Which biaxial strain in the (100) plane brings the band gap of TeSeO4 (Ima2) to a set value?

At which biaxial strain in the (100) plane does the band gap of TeSeO4 (Ima2) reach 3.10 eV, within 0.02 eV? You answer this with r2SCAN calculations in VASP. For this task, you pick your runs from -4.5, -3, -1.5 and 0 % and from nothing else.

The search begins at 0 %, which gives 3.34 eV.

The first value is too high, and the setting behind it already lies at the edge of the range. The remaining candidates all lie on one side, and −1.5 % comes next. It yields 3.25 eV.

A linear estimate from the last two runs points to about −4.0 %. You take the closest setting, −4.5 %, and get 3.03 eV.

From a linear estimate, the target lies at about −3.5 %. You run the nearest setting, −3 %, which gives 3.15 eV.

No setting reaches the target of 3.10 eV. The neighbouring settings −4.5 % and −3 % give results on either side of it, but neither lies within the tolerance. The closer one is −3 %, with 3.15 eV. A straight line between the two results crosses the target at about −3.6 %.

For reference, the table below repeats each run from this section in the order in which it was performed.

| strain (%) | band gap (eV) |
|---|---|
| 0 | 3.34 |
| −1.5 | 3.25 |
| −4.5 | 3.03 |
| −3 | 3.15 |